The thickness of a film with (010) faces is sought at which the minimum direct gap of MgCd3Se2S2 (Cm) reaches 1.906 eV, within 0.020 eV. This is answered by calculations with PBEsol in VASP. No settings other than 4.2, 6.3, 8.4 and 10.5 Å can be used for the runs.

The starting point is 4.2 Å. There, 2.312 eV is found. Too high a value was returned by the first run. That run had been made at an extreme setting. For this reason the remaining candidates all lie on one side, and 8.4 Å is taken next. The result is 1.841 eV. The target lies between the results at 4.2 Å and 8.4 Å. So 6.3 Å is tried next, between them. It gives 1.895 eV. The target of 1.906 eV is therefore reached within the tolerance. The search stops here.

For reference, the runs are tabulated below in the sequence in which they were performed.

| thickness (Å) | minimum direct gap (eV) |
|---|---|
| 4.2 | 2.312 |
| 8.4 | 1.841 |
| 6.3 | 1.895 |